ZrTi3O8 (Cm): setting the volume per atom by strain along [100] under uniaxial stress

The question is which strain along [100] under uniaxial stress brings the volume per atom of ZrTi3O8 (Cm) to 12.066 Å³, within 0.005 Å³. Calculations with PET-MAD-S 1.6+D3(BJ) in UPET 0.3.1 answer it. The set of possible settings is limited to 0, +1, +2 and +3 %.

Starting at +3 % yields 12.130 Å³. So far the result is too high. Since stretching a crystal usually gives it more volume, the next setting is +2 %. It gave 12.102 Å³. A straight line through the last two runs reaches the target near +0.7 %. The nearest available setting is +1 %. It gives 12.069 Å³. This is within the tolerance. The search ends.